At which share of Sb replaced by Bi does Ge2Sb2Te5 (Cm) have a lattice parameter b of 6.0774 Å? A deviation of up to 0.0050 Å is accepted. The search uses PBE calculations run in VASP. Calculations can be performed at 0, 25, 50, 75 and 100 % and at no other setting.

The search starts at 0 %. The result is 5.9974 Å. Step one took the extreme setting. The value came out too low. This leaves settings on a single side. 25 % is chosen next. The result is 6.0206 Å. By a straight line through the last two points, the target lies near 86 %. 75 % is the nearest setting available. It yields 6.0765 Å. The target of 6.0774 Å is met within the tolerance. The search stops here.